The question here is at which biaxial strain in the (0001) plane the minimum direct gap of MoS2 (P6_3/mmc) reaches 1.95 eV, within 0.02 eV. Calculations with PBE in FLEUR are used to answer it. The crystal structures had been relaxed beforehand with PBE+D3(BJ). Within this work, runs are possible at -3, -2, -1 and 0 % and at no other settings.

With 0 % as the first setting, the result is 1.70 eV. Because the opening run already used the outermost setting and came out too low, the search could move in one direction only. The next run used -1 %, with the result 1.82 eV.

Drawing a straight line through the last two results puts the target at about -2.1 %, so the next run is at -2 %, the nearest setting available. It gives 1.94 eV. With this value inside the tolerance, the search is complete after three runs.

In the table below, the runs described above appear in the order in which they were carried out.

| strain (%) | minimum direct gap (eV) |
|---|---|
| 0 | 1.70 |
| -1 | 1.82 |
| -2 | 1.94 |